**Finding the right strain along [001] under uniaxial stress for a chosen volume per atom in NbAl3 (I4/mmm)**

The aim is to find the strain along [001] under uniaxial stress that gives NbAl3 (I4/mmm) a volume per atom of 16.37 Å³, within 0.02 Å³. This is worked out with a series of calculations using SevenNet-0 in SevenNet. Results can be obtained for 0, +1.2, +2.4 and +3.6 % and nothing in between.

To begin with, a run at 0 % gives 16.06 Å³.

The value so far is too low. Since stretching a crystal usually gives it more volume, the next setting to try is +2.4 %, which gives 16.27 Å³.

On a straight line through the last two points, the target sits at about +3.5 %. The closest setting available is +3.6 %, with a result of 16.38 Å³.

At +3.6 % the value is 16.38 Å³, close enough to 16.37 Å³. The search took three runs.